Searching crystals of the Cu3Au type for a chosen Debye temperature

We are looking for a crystal with a Debye temperature of 199.9 K, within 20.0 K, among 15 crystals of the Cu3Au type. The Debye temperature of each candidate is calculated with PET-OMat-S in UPET, one by one.

The table below gives the mean atomic mass, which is known for all candidates:

\begin{tabular}{lr}
\hline
candidate & mean atomic mass (u) \\
\hline
Mg3Ni & 32.9 \\
FePt3 & 160.3 \\
TaRu3 & 121.0 \\
MnAl3 & 34.0 \\
TiPd3 & 91.8 \\
Pt3Pb & 198.1 \\
LaTl3 & 188.0 \\
MgAg3 & 87.0 \\
NbRu3 & 99.0 \\
PdRh3 & 103.8 \\
VRu3 & 88.5 \\
YTl3 & 175.5 \\
CaAg3 & 90.9 \\
Pd3Pt & 128.6 \\
VRh3 & 89.9 \\
\hline
\end{tabular}

Earlier results for crystals of the Cu3Au type offer a useful guide: those with a higher mean atomic mass mostly have a lower Debye temperature. The search begins with VRh3, giving 515.0 K. That is too high, so the next pick has a higher mean atomic mass: Pt3Pb, at 198.1 u. It gives 190.0 K. So this is the crystal we set out to find, and it took two runs to get there.